For CeRuPO (P4/nmm), the question is which pressure yields a maximum atomic spin moment of 0.268 μB within 0.020 μB. Calculations with LDA, carried out in VASP, provide the answer. Calculations are available only at the following settings: 0, 5, 10, 15 and 20 GPa.

We begin at 0 GPa, where the calculation yields 0.422 μB. A value that is too high at the very end of the range leaves only one direction open. The search accordingly moves to 10 GPa, where the result is 0.270 μB. This meets the target of 0.268 μB within the tolerance, which concludes the search after two runs.